The minimum optical phonon frequency across crystals of space group P3m1 and the choice of a candidate

We search 9 crystals of space group P3m1 for a crystal with a minimum optical phonon frequency of 20 cm⁻¹, accepting deviations up to 3 cm⁻¹. Each candidate is calculated separately with AM05 in SIESTA.

The starting point is the bulk modulus of the candidates, taken from earlier calculations and given in the following table.

```
candidate  bulk modulus (GPa)
AlGaInSb3                  47
MgHg2Te3                   38
In3SbP2                    53
AlGaInAs3                  63
Hg4Se3S                    53
Zn6Se5S                    72
WMoN2                     303
ZnSiN2                    178
GaIn2Sb3                   43
```

Earlier results for crystals of space group P3m1 show that those with a higher bulk modulus mostly also have a higher minimum optical phonon frequency, and this guides the choice of the next candidate.

As the first candidate we take AlGaInSb3. Its minimum optical phonon frequency comes out at 35 cm⁻¹. This is too high, so the next candidate should have a lower bulk modulus. We choose MgHg2Te3, whose bulk modulus is 38 GPa, and obtain 21 cm⁻¹. Since the value falls inside the tolerance, the search ends here with this crystal as the one sought.